## A wanted volume per atom for SiSn (R3m): finding the right biaxial strain in the (0001) plane

In this example, the biaxial strain in the (0001) plane is sought at which the volume per atom of SiSn (R3m) reaches 27.37 Å³, within 0.07 Å³. The question is answered by calculations with PBE in CP2K 2026.2. Calculations can be run only at the following settings: -3, -2, -1 and 0 %.

At 0 %, the first run gives 28.25 Å³.

The result obtained so far is too high. This can be corrected by using the fact that stretching a crystal usually gives it more volume. On that basis −2 % is chosen, giving 27.34 Å³.

The result is close enough to the target, 27.37 Å³, and no further runs are needed. In total, two runs were made.

By interpolation between the runs, a value of exactly 27.37 Å³ is expected at about −1.93 %.